The question here is which of 13 crystals that contain sulfur has a shear modulus of 22 GPa, within 1 GPa. The shear modulus is calculated one candidate at a time with PET-OMat-S+D3(BJ) in UPET.

From previous calculations, the volume per atom is known for all of the candidates. These values are collected in the table.

| candidate | volume per atom (Å³) |
|---|---|
| WSeS (P-6m2) | 18.750 |
| GaInS2 (P3m1) | 23.717 |
| Zn3Cd2SeS4 (R3m) | 22.318 |
| Ge3SnS8 (I-42m) | 22.622 |
| Sb4As4Te6Se5S (P-1) | 26.745 |
| ZrPtS4 (C2/m) | 20.143 |
| HfSn3Se4S4 (Pm) | 24.055 |
| Mg3HgSeS3 (P3m1) | 24.028 |
| Ag2BiPS4 (C2/m) | 19.190 |
| VSnS4 (P3m1) | 19.946 |
| GaInS2 (P-3m1) | 23.883 |
| ZrHfSnS6 (P3m1) | 21.980 |
| Zr3HfSe7S (P3m1) | 24.026 |

Earlier results for crystals that contain sulfur show that those with a larger volume per atom mostly have a lower value of the shear modulus. This was used to guide the choice of candidates.

For the first candidate, Ge3SnS8, the calculated shear modulus is 17 GPa.

Since the result is below the target, a crystal with a smaller volume per atom is chosen next. This is ZrPtS4, whose volume per atom is 20.143 Å³, and it gives 26 GPa.

A linear estimate points to a volume per atom of about 21.245 Å³. Among the remaining crystals, ZrHfSnS6 is closest (21.980 Å³). For it, 27 GPa is found.

The result for ZrHfSnS6 moved away from the target, against the rule of thumb, so the volume per atom is not all that counts. The search goes on from here. Since the result is above the target, a crystal with a larger volume per atom is chosen next. This is Zn3Cd2SeS4, whose volume per atom is 22.318 Å³, and it gives 23 GPa.

With this value inside the tolerance, this crystal is the one that was looked for.